Which strain along [1-100] under uniaxial stress gives Ti2AlCuO6 (R3) a band gap of 2.13 eV, within 0.01 eV? We answer this with HSE06 calculations in the unnamed code. The calculations start from crystal structures that PBE has already relaxed. We restrict the search to -3, -2, -1 and 0 %, since these are the only settings at which a run is possible.

At -1 %, our first run yields 2.17 eV. Too high. With only one run we lack a direction, so we calculate at -2 % and find 2.12 eV.

With this value inside the tolerance, the search is complete after two runs. Exactly 2.13 eV corresponds, by interpolation between the runs, to about -1.80 %.